**Finding the right strain along [110] under uniaxial stress for a target density of states near the Fermi level in Al2CoNi2Ge (P4mm)**

At which strain along [110] under uniaxial stress does the density of states near the Fermi level of Al2CoNi2Ge (P4mm) come to 0.466 states/eV per atom, within 0.004 states/eV per atom? I tried to answer this with PBE calculations in GPAW. I could only run the calculations at -2.4, -1.2, 0, +1.2 and +2.4 %, so the answer has to come from those settings.

I began with 0 %, which gives 0.483 states/eV per atom. Too high, but a single run does not show which way the value moves. A second run at -2.4 % gives 0.450 states/eV per atom. By a straight line through the last two points, the target should lie around -1.2 %. At -1.2 %, the nearest setting, the result is 0.464 states/eV per atom. This is within the tolerance, so the search is over.